Goal: a lattice parameter a of 3.733 Å for ZrHf3S8 (single layer), within 0.006 Å, by tuning the share of S replaced by Se. Calculations: r2SCAN in GPAW. I can only run the calculations at 0, 12.5, 62.5, 75 and 100 %.

The first run, at 0 %, gives 3.659 Å. My starting point was already at the end of the range, and the result there was too low. That leaves only one direction to go, so the next run was 12.5 %, which gave 3.675 Å.

The linear estimate from the last two runs is about 58 %. I used 62.5 %, the closest setting, and got 3.735 Å. This is within tolerance, so the search ends after three runs.